Among crystals that contain phosphorus, a crystal with the right longitudinal speed of sound

Among 13 crystals that contain phosphorus, the search looks for one whose longitudinal speed of sound comes to 6.32 km/s, give or take 0.09 km/s, calculating candidates one by one with PET-MAD-S 1.6 in UPET.

For every candidate, the mean nearest-neighbour distance is known from previous calculations, as the following table shows.

<table>
<tr><th>candidate</th><th>mean nearest-neighbour distance (Å)</th></tr>
<tr><td>Ga2In4As3P3 (Cm)</td><td>2.499</td></tr>
<tr><td>TaVP2 (Pmm2)</td><td>2.445</td></tr>
<tr><td>Au4PbP10 (R3m)</td><td>2.291</td></tr>
<tr><td>Al4In2PN5 (P3m1)</td><td>1.951</td></tr>
<tr><td>HfTiPC (P3m1)</td><td>2.313</td></tr>
<tr><td>Ga4AsP3 (P-43m)</td><td>2.377</td></tr>
<tr><td>Cu4SiSn3P8 (C2)</td><td>2.307</td></tr>
<tr><td>In10SbAs6P3 (P1)</td><td>2.604</td></tr>
<tr><td>Th4As3P (Im-3m)</td><td>3.133</td></tr>
<tr><td>Al2In3P5 (Imm2)</td><td>2.433</td></tr>
<tr><td>GaIn3SbP3 (Pm)</td><td>2.508</td></tr>
<tr><td>TaNbAsP (Cm)</td><td>2.550</td></tr>
<tr><td>AlBSbP (P3m1)</td><td>2.157</td></tr>
</table>

Earlier results for crystals that contain phosphorus offer a useful guide: among them, a larger mean nearest-neighbour distance mostly goes with a lower longitudinal speed of sound. That pattern shapes the choice of which candidate to try.

1. First in line is Cu4SiSn3P8, with a calculated longitudinal speed of sound of 4.87 km/s.
2. Being too low, the result points towards a smaller mean nearest-neighbour distance, so Al4In2PN5 is tried next. Its mean nearest-neighbour distance is 1.951 Å, and it yields 7.18 km/s.
3. A linear estimate places the target at a mean nearest-neighbour distance of around 2.084 Å, so the next candidate is AlBSbP, whose mean nearest-neighbour distance is 2.157 Å. It gives 6.30 km/s.

With that, the target of 6.32 km/s is met within the tolerance, and the search has found its crystal after three runs.